# Finding the share of Ga replaced by In that gives Ga2TeS2 (I4_1md) a chosen lattice parameter a

In this example we want to find the share of Ga replaced by In at which the lattice parameter a of Ga2TeS2 (I4_1md) comes to 7.6856 Å, within 0.0200 Å. We answer this with calculations using optPBE-vdW in VASP. Only 0, 25, 50, 75 and 100 % are available as settings for the runs, and any answer must be chosen from among them.

At 75 %, the starting point of the search, the result is 7.5795 Å. So far the result is too low. With only one point we do not know which way the setting should move, so a second run at 50 % follows, giving 7.4747 Å. Moving that way took us further from the target, so we try 100 % on the other side instead and get 7.6784 Å. This is close enough to 7.6856 Å to count as a match, so no further runs are needed. In total we made three runs.